At what share of S replaced by Se does the lattice parameter a of HfS2 (single layer) reach 3.69 Å, to within 0.01 Å? This is answered with a series of LDA calculations in Quantum ESPRESSO 7.5. Runs are possible at 0, 12.5, 62.5, 75 and 100 % and at no other setting.

Starting at 75 % gives a value of 3.66 Å. Too low. A single run cannot indicate the direction of change, so we try 12.5 % next, which gives 3.59 Å. This moved away from the target. Going in the opposite direction, 100 % gives 3.69 Å. The result is close enough to 3.69 Å, and the search stops here after three runs.